Goal: find, among 10 crystals that contain germanium, a crystal whose band gap is within 0.2 eV of 3.8 eV. The band gap of each candidate is calculated separately with r2SCAN0 in the unnamed code. Crystal structures were taken from earlier PBE relaxations. Known values of mean atomic mass for all candidates:

```
candidate    structure  mean atomic mass (u)
Si2GeN4             Pm                  26.4
HfGe5N8             Pm                  46.7
CoGe             P2_13                  65.8
Co4Si3Ge            R3                  49.1
In4Si3GeO14       R-3m                  38.2
ZrSi4GeN8           Pm                  27.7
In2SiGeO7         Imma                  40.2
Si3GeO8           P2/m                  23.7
Ge5SnN8             Pm                  42.4
SiGe5N8             Pm                  35.9
```

For crystals that contain germanium, earlier results indicate that the band gap is mostly smaller where the mean atomic mass is higher. The choice of candidates follows this trend.

The search begins with Co4Si3Ge, which gives 0.0 eV.

Below target, so the search moves to ZrSi4GeN8, with a lower mean atomic mass (27.7 u), and obtains 5.0 eV.

A straight line through the last two results puts the target at a mean atomic mass of about 32.8 u. Of the remaining crystals, SiGe5N8 comes nearest (35.9 u) and gives 4.8 eV.

To bring the value down, In2SiGeO7 is chosen for its higher mean atomic mass of 40.2 u. It yields 4.1 eV.

Joining the last two results by a straight line gives a mean atomic mass of roughly 42.0 u. Among those left, Ge5SnN8 is nearest at 42.4 u. It yields 3.7 eV.

With this result the crystal in question is found, after five runs.